Target: a density of 5.5 g/cm³, within 0.3 g/cm³. Candidates: 15 crystals that contain silicon. Method: PBEsol in VASP, one candidate per run. Below, each candidate appears with its known mean atomic mass.

| candidate | mean atomic mass (u) |
|---|---|
| Na2CdSiO4 (Pmm2) | 31.31 |
| VCo2PtSi2 (P2_1/m) | 70.01 |
| ZrNiSi2Ge2 (C2) | 58.56 |
| SiGeSn (P3m1) | 73.14 |
| PrZn3Si2 (P6/mmm) | 65.54 |
| TiTa3Si8 (C222) | 67.95 |
| Zr2HfSiO8 (C2/m) | 43.08 |
| Zr2NbVSi4 (Pmm2) | 54.83 |
| VWSi3Ge (P4mm) | 65.28 |
| ZrTi6PtSi8 (Pm) | 49.89 |
| Cd3SiO5 (P4/nmm) | 49.48 |
| Mg3Ni4Si3 (Pm) | 39.19 |
| Pt2SiGe (Pmn2_1) | 122.72 |
| ZrTa2NbSi4 (Pmmm) | 82.30 |
| Nb3Pt4WSi4 (Pm) | 112.93 |

For crystals that contain silicon, mean atomic mass and density mostly rise together in earlier results. A higher mean atomic mass therefore suggests a higher density.

The first candidate is Pt2SiGe. Its density comes out at 13.1 g/cm³.

Too high, so a crystal with a lower mean atomic mass is tried: ZrTi6PtSi8, at 49.89 u, which gives 5.6 g/cm³.

The result is close enough to 5.5 g/cm³, so this is the crystal looked for.